We want to find the share of S replaced by Se at which TaSN (P4/nmm) has a mean nearest-neighbour distance of 2.3003 Å, within 0.0040 Å. The runs are done with PBEsol in the unnamed plane-wave code. Keep in mind that calculations are available only at 0, 25, 50, 75 and 100 %, so the answer has to be one of these settings.

The first run, at 0 %, gives 2.2631 Å. A value that is too low at an extreme setting leaves only one direction open. Accordingly, 25 % was examined next, and it gave 2.2781 Å.

The last step went the right way but not far enough, so we go further, to 50 %. This gives 2.3012 Å. This meets the target of 2.3003 Å within the tolerance, so no further runs are needed. If we interpolate between the runs, we expect precisely 2.3003 Å at about 49.0 %.